Solving for pressure at a prescribed mean nearest-neighbour distance of K3Sb (Fm-3m)

The pressure is sought at which the mean nearest-neighbour distance of K3Sb (Fm-3m) comes to 3.548 Å, within 0.005 Å. The mean nearest-neighbour distance is calculated with MACE-MPA-0 in MACE 0.3.16. The admissible settings are 0, 0.5, 1 and 1.5 GPa, and no others.

The first run is at 0 GPa and gives 3.651 Å. The value is too high. Given that pressure usually brings the atoms closer together, the appropriate next setting is 1 GPa. The run with 1 GPa gives 3.579 Å.

By a straight line through the last two points, the target lies at about 1.43 GPa. Next run at 1.5 GPa, the nearest possible setting, gives 3.547 Å. This is within the tolerance, and the search ends.

Each run described above appears below, listed in the order it was made.

```
pressure (GPa)	mean nearest-neighbour distance (Å)
0	3.651
1	3.579
1.5	3.547
```